This memo sets out a search for the biaxial strain in the (0001) plane giving SiGe3 (P3m1) a mean nearest-neighbour distance of 2.398 Å within 0.002 Å, using LDA calculations in CP2K 2026.2. Only the settings -1.5, -0.75, 0, +0.75 and +1.5 % are available for calculation.

The first run, at 0 %, gives 2.384 Å. The value so far is too low. Since stretching a crystal usually moves its atoms apart, the next setting is +1.5 %, on the side this indicates. It gives 2.399 Å. That lies within tolerance, and no further runs are needed.